**Finding a target cohesive energy among crystals that contain phosphorus**

Question: which of 12 crystals that contain phosphorus has a cohesive energy of 3.712 eV/atom, within 0.100 eV/atom? Cohesive energy was calculated one candidate at a time with PBEsol in VASP. Geometries come from an earlier relaxation with HSE06.

Known beforehand for each candidate is its mean atomic mass:

| candidate | structure | mean atomic mass (u) |
|---|---|---|
| BP | wurtzite | 20.9 |
| ZnGeP2 | P-4m2 | 50.0 |
| B4AsP3 | Cm | 26.4 |
| B2AsP | Cm | 31.9 |
| Cu3P | ReO3 type | 55.4 |
| ZnInPTe | R3m | 84.7 |
| Ga2SbP | P-4m2 | 73.0 |
| GaP | zinc blende | 50.3 |
| Na3P | ReO3 type | 25.0 |
| AlB2SbP2 | P3m1 | 38.7 |
| PNO | I2_12_12_1 | 20.3 |
| ZnSiP2 | P-4m2 | 38.9 |

Earlier results for crystals that contain phosphorus show that those with a higher mean atomic mass mostly have a lower cohesive energy. That guides the choice here. I started with AlB2SbP2. Result: 4.669 eV/atom. Too high, so next a crystal with a higher mean atomic mass: Cu3P (55.4 u), which gives 3.659 eV/atom. This crystal meets the target within the tolerance. Total: two runs.